## Step by step: setting the density of Al2Ga2AsN3 (Cm) with the biaxial strain in the (010) plane

For Al2Ga2AsN3 (Cm), we want to find the biaxial strain in the (010) plane at which the density comes to 4.818 g/cm³, within 0.008 g/cm³. We answer this with calculations using LDA in VASP. To answer this, we work with a short list of settings: 0, +1, +2 and +3 %. No other settings can be used for the runs.

We begin at 0 %. This first run gives 4.929 g/cm³. Let us use what we know from physics. The current value is too high, and stretching a crystal usually lowers its density. That points us toward +2 %, and the calculation gives 4.813 g/cm³. We have reached 4.818 g/cm³ within the tolerance, and the search ends here. To hit 4.818 g/cm³ exactly, we would need a setting of about +1.91 %, as an interpolation between the runs shows.